**A target mean nearest-neighbour distance among crystals with the Heusler structure**

Which of 13 crystals with the Heusler structure has a mean nearest-neighbour distance of 2.509 Å, within 0.010 Å, is settled here by calculating the candidates one after another with rSCAN in VASP.

Each candidate's mean atomic mass is known in advance, as the following table shows.

```
candidate	mean atomic mass (u)
LiAl2Rh	41.0
Al2NiAg	55.1
MnPd2Sb	97.4
Al2NiCu	44.1
Al2NiRh	53.9
LiGa2Rh	62.3
CoNi2Sn	73.8
Ta2WMo	160.4
Al2NiPt	76.9
MnCo2Sn	72.9
YZn2Cu	70.8
TiTa2W	148.4
LiIn2Rh	84.9
```

The choice of the next candidate draws on earlier results for crystals with the Heusler structure: there, a higher mean atomic mass mostly accompanies a larger mean nearest-neighbour distance.

First, MnPd2Sb is calculated, giving a mean nearest-neighbour distance of 2.787 Å.

With the value too high, Al2NiCu follows, having a lower mean atomic mass of 44.1 u. It gives 2.513 Å.

Since the result is close enough to the target of 2.509 Å, this is the crystal sought, found after two runs.